This search concerns MoSe2 (P6_3/mmc) and its band gap. The target is 0.62 eV, with a tolerance of 0.01 eV. The setting to vary is the pressure, and the runs use rev-vdW-DF2 in VASP. Runs can be carried out at 0, 1, 2 and 3 GPa and at no other settings.

At 1 GPa, the first run gives 0.73 eV. This is too high. With one run, the right direction is unknown. The second run uses 3 GPa. Its result is 0.62 eV. The result lies within the tolerance. The search took two runs in total.